## Sc4S3O3 (P2/m): the pressure that gives a wanted lattice parameter b

Using VASP and r2SCAN, we sought the pressure at which the lattice parameter b of Sc4S3O3 (P2/m) comes to 3.29 Å, with a tolerance of 0.01 Å. No setting other than 0, 4, 8 and 12 GPa can be run.

First result: 3.36 Å, at 0 GPa. Because pressure usually shortens the lattice parameters, a result that is too high points to 4 GPa. That run gives 3.33 Å. A linear estimate from the last two runs puts the target at about 9.3 GPa, so we run the closest setting, 8 GPa, and get 3.31 Å. A straight line through the last two runs reaches the target near 12.0 GPa. The nearest available setting, 12 GPa, gives 3.29 Å. That is within tolerance, so no further run is needed. The search took four runs.